### Searching crystals that contain silicon for a target formation energy

This search covers 15 crystals that contain silicon. The goal is a formation energy of −0.525 eV/atom within 0.100 eV/atom, and we calculate candidates one at a time using r2SCAN+D3(BJ) in the unnamed plane-wave code.

Below is the mean nearest-neighbour distance of each candidate, as found in earlier calculations.

\begin{tabular}{lrr}
\hline
candidate & structure & mean nearest-neighbour distance (Å) \\
\hline
HfSiS4 & I4\_1/amd & 2.1958 \\
SnSiO4 & P-6m2 & 1.6794 \\
ThSiO4 & I4\_1/amd & 1.7572 \\
SiC & C2/m & 1.7540 \\
MgHfSi2O7 & C2 & 1.6995 \\
MgCu2SiS4 & I-42m & 2.2120 \\
Ti3TaSi4 & Pmmm & 2.5840 \\
Mg2SiSnO6 & R3 & 1.8717 \\
TiSi2 & Fddd & 2.5139 \\
ZnAl2SiO6 & I4/m & 1.7755 \\
Hf4TiTa3Si8 & Pmm2 & 2.6136 \\
SiO2 & P6\_222 & 1.6063 \\
ScSiSe3 & P-31m & 2.3656 \\
TiSiO4 & Cmmm & 1.8161 \\
WSiO5 & I4mm & 1.7086 \\
\hline
\end{tabular}

Among crystals that contain silicon, a larger mean nearest-neighbour distance has mostly gone with a higher formation energy in earlier results. We use that to guide the choice.

The search begins with ZnAl2SiO6. Its formation energy is −2.145 eV/atom.

That is too low, so a crystal with a larger mean nearest-neighbour distance is next: MgCu2SiS4, whose mean nearest-neighbour distance is 2.2120 Å. It gives −0.905 eV/atom.

Following a straight line through the two latest results, we aim for a mean nearest-neighbour distance of about 2.3458 Å. That points to ScSiSe3 (2.3656 Å), which gives −1.227 eV/atom.

The result for ScSiSe3 moved away from the target, against the rule of thumb, so the mean nearest-neighbour distance is clearly not all that counts. We carry on with the search. To raise the result, Ti3TaSi4 is chosen, whose mean nearest-neighbour distance is larger (2.5840 Å). Its value is −0.507 eV/atom.

So this is the one, and no further candidates need checking.